# Tuning the transverse strain of Al2GaB3N6 (Cm) through the strain along [100] under uniaxial stress

I wanted to find the strain along [100] under uniaxial stress at which Al2GaB3N6 (Cm) has a transverse strain of −0.375 % (tolerance 0.070 %), so I ran VASP with PBEsol at several settings. I can't choose the setting freely. The runs can be done at -3, -1.5, +1.5 and +3 % and at no other values.

I started at +3 % and got −0.677 %. The value so far was too low. Since a crystal that is stretched in one direction usually shrinks across it, I knew which side to go to, and the next run at +1.5 % gave −0.328 %. Close enough to the target, so I stopped here.